### Searching crystals that contain tin for a crystal with a given effective hole mass

For 14 crystals that contain tin, the effective hole mass is calculated with r2SCAN in VASP, candidate by candidate, until one reaches 0.424 mₑ within 0.040 mₑ. These calculations start from structures relaxed with another method, rev-vdW-DF2.

Earlier calculations give the band gap of each candidate, listed below.

\begin{tabular}{lr}
\hline
candidate & band gap (eV) \\
\hline
Ge7SnSe8 (Cm) & 0.855 \\
Ge3SnO4 (Pm) & 1.154 \\
SnPbO2 (Cmc2\_1) & 1.764 \\
PbSnS2 (R3m) & 0.998 \\
SnBiSbTe4 (R3m) & 0.419 \\
ZnSnS2 (R3m) & 1.140 \\
Ge3SnI8 (P3m1) & 1.856 \\
GeSnBi2Te5 (R3m) & 0.348 \\
GeSnS2 (Pmc2\_1) & 1.123 \\
Sn8Se3S5 (Cm) & 0.862 \\
ZrSn4Se2S8 (P3m1) & 0.862 \\
GeSn4Se8S2 (P3m1) & 0.318 \\
ZrSn2S6 (P-3m1) & 1.264 \\
GeSn7O8 (Cm) & 1.587 \\
\hline
\end{tabular}

Among crystals that contain tin, a larger band gap mostly goes with a larger effective hole mass, according to earlier results. This guides the choice of candidates.

Calculation of ZnSnS2 comes first and gives 0.663 mₑ. With the value too high, PbSnS2 follows, with a smaller band gap of 0.998 eV. It yields 0.422 mₑ. That is within the tolerance, which ends the search with this crystal.